My aim was to find the biaxial strain in the (0001) plane for which the in-plane stress of Ga3SbAs2 (P3m1) comes to 2.546 GPa with an accuracy of 0.300 GPa. I did this with PET-MAD-S 1.6 in UPET. The settings available to me were -2, -1, +1 and +2 %, and no others.

My first run, at -1 %, gave -1.354 GPa.
The value so far was too low. Since more stretching needs more tensile stress, I moved to +2 %, which gave 2.476 GPa.
That is close enough to the target of 2.546 GPa, and the search ended after two runs.